### AlN (rock salt): finding the right share of Al replaced by Ga for a target band gap

Looking for the share of Al replaced by Ga that puts the band gap of AlN (rock salt) at 1.0 eV to within 0.1 eV, using PBEsol calculations in ABINIT. The available settings are limited to 0, 25, 50, 75 and 100 %, and the answer must be sought among these.

At 25 % the first run comes out at 1.8 eV. That is too high, and one run doesn't show which way to go, so we tried 75 % next. It gives 0.8 eV. The results at 25 % and 75 % fall on either side of the target, so we picked 50 % in between: 1.1 eV. Close enough to 1.0 eV, so we're done. If we interpolate between the runs, the exact value of 1.0 eV falls at about 58.3 %.